# Finding the pressure at which GeO2 (rutile) has the minimum direct gap we want

Take GeO2 (rutile). We change its pressure until the minimum direct gap is 1.88 eV, within 0.02 eV. The calculations are PBEsol, done in Quantum ESPRESSO. Nothing between the listed points is computed. The available settings are 0, 1.5, 3 and 6 GPa.

The first run is at 1.5 GPa. It gives 1.65 eV. Too low. With only one point, the direction is unclear. A second run at 0 GPa gives 1.57 eV. The last two runs define a straight line. That line reaches the target around 5.8 GPa. So we go to 6 GPa, which gives 1.87 eV. That result falls inside the tolerance. The search ends here, with three runs in total.